We search 11 crystals that contain boron for a minimum direct gap of 1.753 eV, within 0.200 eV, calculating one candidate at a time with PBE in CP2K 2026.2.

Earlier calculations give the mean nearest-neighbour distance for every candidate, as shown in the following table.

\begin{tabular}{lr}
\hline
candidate & mean nearest-neighbour distance (Å) \\
\hline
B2TeS2 (I4\_1md) & 2.0161 \\
AlBN2 (Cm) & 1.5928 \\
AlB5N6 (R3) & 1.5985 \\
Al2InBN4 (Cm) & 1.7777 \\
AgBS2 (I-42d) & 2.1125 \\
AlB2N3 (P3m1) & 1.6068 \\
AlB2SbP2 (P3m1) & 2.1398 \\
Ga2BAs3 (I-4m2) & 2.3278 \\
B7As2P3N2 (Imm2) & 1.8713 \\
B2SbP (P-4m2) & 2.0825 \\
AlBO3 (R-3c) & 1.5026 \\
\hline
\end{tabular}

Earlier results for crystals that contain boron show that those with a larger mean nearest-neighbour distance mostly have a smaller minimum direct gap. This trend guides the choice of candidates.

1. A first calculation for Ga2BAs3 gives 0.425 eV.
2. The value is too low, so we turn to AlB2SbP2, whose mean nearest-neighbour distance is smaller at 2.1398 Å. Its result is 0.555 eV.
3. Below the target, the search moves to a smaller mean nearest-neighbour distance and takes B2TeS2 (2.0161 Å). This gives 1.908 eV.

With a result inside the tolerance, this is the crystal sought, found after three runs.